The task is to find, among 13 crystals that contain dysprosium, one whose net spin moment per atom is 1.6 μB, within 0.1 μB. Candidates are calculated one after another with PBE in VASP 6.6.1.

From earlier calculations, the mean nearest-neighbour distance of each candidate is already known:

| candidate | mean nearest-neighbour distance (Å) |
|---|---|
| LaDyRu6B4 (P6/mmm) | 2.3347 |
| BaSrDySbO6 (F-43m) | 2.2273 |
| DyBi (NiAs type) | 3.2375 |
| Dy2TeO2 (I4/mmm) | 2.5019 |
| DyAlO3 (R-3c) | 1.9795 |
| NaDyS2 (R-3m) | 2.8012 |
| DyClO (P4/nmm) | 2.5439 |
| DyCo2GeSn (I4mm) | 2.5211 |
| DyPdBi (half-Heusler) | 2.9336 |
| KDyS2 (R-3m) | 2.8850 |
| LiDyS2 (R-3m) | 2.7333 |
| DyPtBi (half-Heusler) | 2.9355 |
| DyBi (rock salt) | 3.2013 |

Earlier results for crystals that contain dysprosium show that those with a larger mean nearest-neighbour distance mostly have a larger net spin moment per atom. We use this to guide the choice.

The first candidate is DyBi (NiAs type), with a net spin moment per atom of 2.4 μB.

The value is above the target. A smaller mean nearest-neighbour distance is therefore sought, and NaDyS2 (2.8012 Å) is calculated next, giving 1.2 μB.

From the last two results, a linear estimate places the target at a mean nearest-neighbour distance of about 2.9466 Å. Among the candidates left, DyPtBi with 2.9355 Å is nearest. It gives 1.6 μB.

The value is within the tolerance, so the search ends with this crystal after three runs.